This entry searches 12 crystals that contain lead for an elastic constant C11 of 240 GPa within 10 GPa. Each candidate is calculated in turn with PBEsol in VASP.

For each candidate, the formation energy is known from earlier calculations:

```
candidate          structure  formation energy (eV/atom)
Li2Pb           antifluorite                       -0.03
CsPbBrCl2             P4/mmm                       -1.49
Sr2HfPbO6              Fm-3m                       -2.60
SnPb3Te3Se            P4/mmm                       -0.38
CdPbTe2                 R-3m                       -0.31
BeAg2PbS4              I-42m                       -0.31
Zn2Pb           antifluorite                        0.33
HfTiPb2O6               P4mm                       -2.54
SrPbO3      cubic perovskite                       -1.70
HfSnPb2O6             P4/mmm                       -2.05
ZrPb3                 I4/mmm                        0.02
Rb2PbCl6               Fm-3m                       -1.35
```

Among crystals that contain lead, a higher formation energy has mostly gone with a lower elastic constant C11 in earlier results. The choice of the next candidate relies on this, within crystals that contain lead only. The first candidate is SnPb3Te3Se, with an elastic constant C11 of 85 GPa. The result falls short of the target. Next is SrPbO3, whose formation energy is lower at -1.70 eV/atom, and it gives 245 GPa. With 245 GPa, SrPbO3 meets the target of 240 GPa.